## Finding the pressure at which AlP (wurtzite) reaches a target minimum optical phonon frequency

At what pressure is the minimum optical phonon frequency of AlP (wurtzite) 91.4 cm⁻¹, to within 0.4 cm⁻¹? We find out with PBEsol calculations in VASP. Runs are possible only at 0, 1, 2, 3 and 4 GPa.

At 0 GPa, the first result is 97.8 cm⁻¹. The opening run takes an extreme setting. Its value comes out too high, so only the settings on one side stay in play. Next is 2 GPa, which gives 93.6 cm⁻¹. By a straight line through the two latest runs, the target falls at about 3.0 GPa. The closest setting, 3 GPa, yields 91.5 cm⁻¹. That is within the tolerance. The search ends after three runs.